Among 10 crystals of four elements, we want one whose effective hole mass is 1.32 mₑ, within 0.07 mₑ. The effective hole mass is calculated for each candidate in turn, with PBE in CP2K 2026.2. We did not relax the structures in this step. That had already been done with PBEsol.

Earlier calculations give the following minimum direct gap for each candidate.

```
candidate           minimum direct gap (eV)
Sr2TaAlO6 (P4/mmm)                    1.779
Y2Al3Ga3N8 (Pm)                       2.562
HfTi2SiO8 (Pmm2)                      2.061
Na2MoSnO6 (R-3)                       2.506
GePbTeS (R3m)                         0.397
Al2Ga4AsP5 (Cm)                       1.398
YAgSO (R3m)                           1.291
Al3GaAsP3 (Cm)                        1.765
NaLaHf2O6 (I-42m)                     4.171
BaSrCdO3 (Imm2)                       0.915
```

Earlier work on crystals of four elements gives a useful rule of thumb: larger minimum direct gap, mostly larger effective hole mass. That is what steers the next pick.

Starting with Al3GaAsP3, we get an effective hole mass of 0.28 mₑ. Since the value is too low, we try Y2Al3Ga3N8, which has a larger minimum direct gap of 2.562 eV. Result: 1.76 mₑ. From the last two runs, a linear estimate suggests a minimum direct gap near 2.325 eV. Na2MoSnO6 is closest among the rest at 2.506 eV, and it comes out at 3.43 mₑ. Against the rule of thumb, Na2MoSnO6 ends up further from the target. Minimum direct gap is only part of the picture, so the search goes on. Since the value is too high, we try Sr2TaAlO6, which has a smaller minimum direct gap of 1.779 eV. Result: 1.32 mₑ. That matches the target of 1.32 mₑ, and the search ends with this crystal.